Among 12 crystals that contain aluminium, we want one with an elastic constant C13 of 94.17 GPa, give or take 3.00 GPa. The calculations use SevenNet-0 in SevenNet and treat one candidate per run. The following table gives the formation energy for each candidate, as obtained in earlier calculations.

```
candidate           formation energy (eV/atom)
AlInAsP (P3m1)                           -0.37
AlCu (R-3m)                              -0.15
MnAl4Cu (I422)                           -0.23
AlGa3In2Sb6 (P3m1)                       -0.13
AlIn4Sb5 (I-4)                           -0.13
La2AlGaO6 (R-3)                          -3.02
YAlIn2N4 (P3m1)                          -0.58
AlIn2SbAs2 (P3m1)                        -0.24
Sc2Al2GeC2 (R3m)                         -0.12
AlBi3O6 (R3)                             -1.60
Al2Pt8Te (P4/mmm)                        -0.54
Sc2Al3GaN6 (P4mm)                        -1.21
```

Among crystals that contain aluminium, a higher formation energy has mostly gone with a lower elastic constant C13 in earlier results, and the search uses this to choose the next candidate. For the first candidate, AlIn4Sb5, the calculation gives 32.93 GPa. Since the value is too low, we pick AlBi3O6, whose formation energy is lower at -1.60 eV/atom. The calculation gives 55.25 GPa. The target lies above this result, so the search continues with La2AlGaO6, which has a lower formation energy of -3.02 eV/atom. It yields 96.72 GPa. That settles it after three runs: this crystal is the one we were looking for.